The aim here is to find the biaxial strain in the (001) plane at which the mean nearest-neighbour distance of HfTi3O8 (C2/m) reaches 1.9748 Å, within 0.0020 Å. The calculations use PBE in VASP. The settings available for the runs were 0, +1.2, +2.4 and +3.6 %, and no others.

We start at +1.2 %, which gives 1.9866 Å. The value so far is too high. Since stretching a crystal usually moves its atoms apart, the next setting should lie on the side that corrects this, so we try 0 %, which gives 1.9755 Å. The result is within the tolerance, so the search is complete after two runs in total.